For 9 crystals of space group R32, the band gap is not yet known. The crystal that reaches 3.5 eV, within 0.1 eV, is located by calculating the candidates successively with PBEsol+D3 in GPAW. These calculations start from structures that had been relaxed with r2SCAN.

As a guide, the table below gives the mean atomic mass, which is known for every candidate:

| candidate | mean atomic mass (u) |
|---|---|
| AlGaO3 | 29 |
| Au5Sn | 184 |
| GaInO3 | 47 |
| RbZn2BCl2O3 | 38 |
| CdSnO3 | 56 |
| ZnSnO3 | 46 |
| RbZn2BH2O3 | 31 |
| RbZn2BO3F2 | 35 |
| RbZn2BBr2O3 | 48 |

Earlier results for crystals of space group R32 show that those with a higher mean atomic mass mostly have a smaller band gap. This guides the choice of candidates.

1. Starting with CdSnO3, one obtains a band gap of 0.5 eV.
2. As the result falls short of the target, the next candidate should have a lower mean atomic mass. RbZn2BH2O3, with 31 u, gives 4.1 eV.
3. According to a linear estimate, a mean atomic mass of approximately 35 u should meet the target. The nearest of the remaining crystals is RbZn2BO3F2, whose mean atomic mass is 35 u, and the calculation gives 3.5 eV.

The search thus ends with this crystal, whose value matches the target of 3.5 eV within the tolerance.